We search 9 crystals that contain cobalt for a net spin moment per atom of 0.44 μB, within 0.04 μB, running revPBE in Quantum ESPRESSO on a single candidate at each step. Before these calculations, we relax all crystal structures with PBE.

For each candidate, earlier calculations supply the density of states near the Fermi level, shown in the table that follows.

| candidate | structure | DOS within 0.2 eV of the Fermi level (states/eV per atom) |
|---|---|---|
| CoIrBi2O6 | P4mm | 0.682 |
| AlCo6Mo | P-6m2 | 1.129 |
| Co4AgRh | P-6 | 0.820 |
| FeCo2Te4 | C2/m | 0.732 |
| FeCoMo4B4 | P4/m | 0.556 |
| VCo2Sn | Heusler | 0.966 |
| AlCoNi | half-Heusler | 1.542 |
| V4CoNiPt2 | Pm | 0.910 |
| Co2NiRh | Pmm2 | 0.969 |

For crystals that contain cobalt, earlier results indicate that the density of states near the Fermi level and the net spin moment per atom mostly rise together. The search therefore picks candidates by their density of states near the Fermi level.

A calculation on FeCo2Te4 opens the search and returns 0.24 μB. To bring the result up toward the target, we choose a higher density of states near the Fermi level: V4CoNiPt2 with 0.910 states/eV per atom, giving 0.43 μB. With this result, the crystal matches the target, and the search finishes.